The question is at which biaxial strain in the (0001) plane the band gap of Ag2PbAsI (P3m1) reaches 0.34 eV, within 0.01 eV. Calculations with PBEsol in VASP 6.6.1 answer it. Values can be obtained at -1.5, -0.75, 0, +0.75 and +1.5 %, but not in between.

The first run, at +1.5 %, gives 0.28 eV.
The opening run used the extreme setting at one end. Its result was too low. So the search moves inward to 0 %. This gives 0.34 eV.
This is within the tolerance. The search ends here.